Which of 11 crystals that contain magnesium had an effective electron mass of 0.93 mₑ, within 0.01 mₑ? To find out, we calculated the effective electron mass of one candidate at a time, using PBE in SIESTA 5.4.2. Before these calculations, the crystal structures had been relaxed with PBEsol.

Earlier calculations had given us the minimum direct gap for each candidate. The table below lists them.

```
candidate          minimum direct gap (eV)
MgCd4S5 (I-4m2)                      1.653
Mg4ZnO5 (C2/m)                       3.961
MgZnCdO3 (P3m1)                      1.186
MgZn5O6 (R3)                         1.361
Mg2SiSnN4 (I-4)                      2.613
MgZnHF3 (Cmcm)                       5.604
MgZnAl4O8 (F-43m)                    4.603
MgGa2O4 (spinel)                     3.336
RbMg4ScAs4 (P2/m)                    0.568
Mg3GaInO6 (R3m)                      2.321
MgAl2O4 (spinel)                     5.333
```

Our choice was guided by earlier results for crystals that contain magnesium. In those, a larger minimum direct gap had mostly come with a larger effective electron mass.

1. As the first candidate we took MgAl2O4. The result was 0.43 mₑ.
2. Since the value was too low, the next candidate needed a larger minimum direct gap. We took MgZnHF3 (5.604 eV), which gave 0.93 mₑ.

The value lay within the tolerance, so this crystal was the one, and the search was complete after two runs.